A screen of crystals of four elements for a chosen effective hole mass

The task: find, among 11 crystals of four elements, one with an effective hole mass of 0.25 mₑ, to within 0.05 mₑ. Each candidate is calculated separately with r2SCAN+D3(BJ) in GPAW 26.7.0. Before these calculations, the structures had been relaxed with PBE+D3(BJ). Each candidate's band gap has been calculated before. The values are listed below.

| candidate | band gap (eV) |
|---|---|
| ZnPbNCl (P3m1) | 1.7 |
| Ga4In4Se5S3 (P3m1) | 1.0 |
| GaIn3Se3S (P3m1) | 0.8 |
| LiAsNF (R3m) | 1.8 |
| Al4Te2SeS (P3m1) | 1.2 |
| InPTe2S2 (C2) | 0.5 |
| Al2In4Se3S3 (Cm) | 1.6 |
| AlGa4In3Te8 (P3m1) | 0.5 |
| CuAuO4F2 (C2) | 0.6 |
| SbAsI3Cl3 (P3) | 2.7 |
| LiS2ClO2 (Imm2) | 2.3 |

Earlier results for crystals of four elements show that a larger band gap mostly goes with a larger effective hole mass. This guides the choice.

We calculate Ga4In4Se5S3 first. It gives 0.33 mₑ.

Too high. We move to a smaller band gap and pick GaIn3Se3S, whose band gap is 0.8 eV. This gives 0.24 mₑ.

That matches the target. The search stops here.